Adjusting the biaxial strain in the (11-20) plane to obtain a chosen density for MgO (wurtzite)

This study searches for the biaxial strain in the (11-20) plane that brings the density of MgO (wurtzite) to 2.77 g/cm³, to within 0.01 g/cm³, using PBEsol calculations in VASP. Only the settings 0, +1, +2 and +3 % were available for the runs.

The search begins at 0 %, with a result of 2.83 g/cm³. At this point the result is too high. It is known that stretching a crystal usually lowers its density. This points the search toward +1 %, where the value is 2.80 g/cm³. A straight line through the last two runs reaches the target at about +2.0 %. The nearest available setting is +2 %, which gives 2.77 g/cm³. The result lies within the tolerance, and the search is complete after three runs.

The following table gathers every run from the preceding description, in chronological order.

| strain (%) | density (g/cm³) |
|---|---|
| 0 | 2.83 |
| 1 | 2.80 |
| 2 | 2.77 |